Search among 13 crystals of space group P-6m2 for one with a maximum zone-centre phonon frequency without LO shift of 743.5 cm⁻¹, with a tolerance of 20.0 cm⁻¹. The maximum zone-centre phonon frequency without LO shift of each candidate is calculated in turn, with LDA in VASP 6.6.1.

The table below collects the mean nearest-neighbour distance of each candidate, known from previous calculations.

```
candidate,mean nearest-neighbour distance (Å)
Cd2IBr3,2.679
CsBa2PCl2,3.214
Rb3ICl2,3.271
ScAlN2,2.018
Lu2ScGaS6,2.468
Na3ICl2,2.846
Zn2IBr3,2.529
MoSeS,2.445
In2CO,2.215
YHSe,2.414
HfNbN2,2.197
AlGaIn2O6,1.947
AgAu2Sn,2.733
```

Among crystals of space group P-6m2, a larger mean nearest-neighbour distance has mostly gone with a lower maximum zone-centre phonon frequency without LO shift in earlier results, so the choice is made with that in mind.

1. CsBa2PCl2 is calculated first and gives 250.0 cm⁻¹.
2. Below target, so the next pick is Lu2ScGaS6, whose mean nearest-neighbour distance, 2.468 Å, is smaller. Result: 423.0 cm⁻¹.
3. Too low. Next is ScAlN2, which has a smaller mean nearest-neighbour distance (2.018 Å), giving 685.2 cm⁻¹.
4. With the value too low, AlGaIn2O6 comes next for its smaller mean nearest-neighbour distance of 1.947 Å, and it gives 745.1 cm⁻¹.

Close enough to 743.5 cm⁻¹. This crystal is the one, found after four runs.